ZrHfCN (R3m): biaxial strain in the (10-10) plane required for a target mean nearest-neighbour distance

The mean nearest-neighbour distance of ZrHfCN (R3m) is to be brought to 2.2981 Å (tolerance 0.0020 Å) by varying the biaxial strain in the (10-10) plane. Each run uses CHGNet 0.3.0 in the chgnet package. Only the following settings are open for runs: -3.6, -2.4, -1.2 and 0 %.

At -1.2 % the first run gives 2.2839 Å. So far the value is too low. The next run uses 0 %, chosen because stretching a crystal usually moves its atoms apart. It gives 2.2986 Å. The target was 2.2981 Å, and this result is within tolerance. Done.